### Tuning the maximum zone-centre phonon frequency without LO shift of ZnO (zinc blende) by strain along [111] under uniaxial stress

At which strain along [111] under uniaxial stress does the maximum zone-centre phonon frequency without LO shift of ZnO (zinc blende) come to 390 cm⁻¹, within 1 cm⁻¹? We answer this with calculations using PBEsol in VASP. Runs are possible only at -3, -1.5, 0, +1.5 and +3 %, and the search therefore stays within this set.

The first run, at 0 %, gives 385 cm⁻¹.

The result falls short of the target. We test +1.5 % to learn which way the value moves and get 382 cm⁻¹.

From a linear estimate through the last two points, the target lies at about -2.5 %. At the nearest setting, -3 %, we find 395 cm⁻¹.

A straight line through the two latest runs points to about -1.3 %. The closest available setting, -1.5 %, returns 390 cm⁻¹.

That meets the tolerance, so no further run is needed.